For PbI2 (Cmce), the number of layers giving a minimum direct gap of 3.05 eV, within 0.02 eV, is located through HSE06@PBE calculations in GPAW. Crystal structures were relaxed beforehand with rev-vdW-DF2. The available settings are limited to 1, 2, 3 and 4 layers. No other values can be run.

A first calculation at 1 layer yields 3.58 eV.

The first run already used a setting at the end of the range, and its value came out too high. That leaves only the settings on one side of it, so the next run uses 3 layers. It gives 3.04 eV.

This is close enough to 3.05 eV. The search is complete.